The biaxial strain in the (001) plane at which the mean nearest-neighbour distance of Zr2VWO8 (Cmmm) reaches 1.978 Å, within 0.001 Å, was determined by calculations with r2SCAN in the unnamed plane-wave code. Only -1.5, -1, -0.5 and 0 % are available as settings for these runs.

The search was started at -0.5 %, where 1.973 Å was obtained.

Because the result so far was too low and stretching a crystal usually moves its atoms apart, 0 % was chosen next. It gave 1.977 Å. The search was finished after two runs: at 0 %, 1.977 Å was obtained, which meets the target of 1.978 Å.